Among 10 crystals of space group R3m, we look for one with a maximum zone-centre phonon frequency without LO shift of 152.33 cm⁻¹, to within 20.00 cm⁻¹. Each candidate is calculated in turn, with PET-OMAD-S in UPET 0.3.1.

The table below gives the mean atomic mass of each candidate, which is known beforehand.

| candidate | mean atomic mass (u) |
|---|---|
| Ta3Nb2C5 | 78.87 |
| BiSb | 165.37 |
| NaAsSe2 | 63.96 |
| NaCSN | 20.27 |
| Si3Ge3Sn2 | 67.45 |
| CdPbTeS | 119.82 |
| Ti2NbN2 | 43.33 |
| Ga2In5SbAs6 | 91.77 |
| Tl3BiSe3 | 151.29 |
| Ga6InSb7 | 98.96 |

For crystals of space group R3m, earlier results suggest a simple rule: a higher mean atomic mass mostly means a lower maximum zone-centre phonon frequency without LO shift. We follow it here. We begin with Ti2NbN2, which gives 592.88 cm⁻¹. Too high, so we move to a higher mean atomic mass and try Ta3Nb2C5 (78.87 u), which gives 682.82 cm⁻¹. Contrary to the tendency, the result for Ta3Nb2C5 moves away from the target. Other factors besides the mean atomic mass matter, and we go on. Since the result is above the target, we pick CdPbTeS, with a higher mean atomic mass of 119.82 u. Result: 177.04 cm⁻¹. Above the target, so we choose Tl3BiSe3, whose mean atomic mass of 151.29 u is higher, and obtain 160.62 cm⁻¹. That is within the tolerance, so the search is over.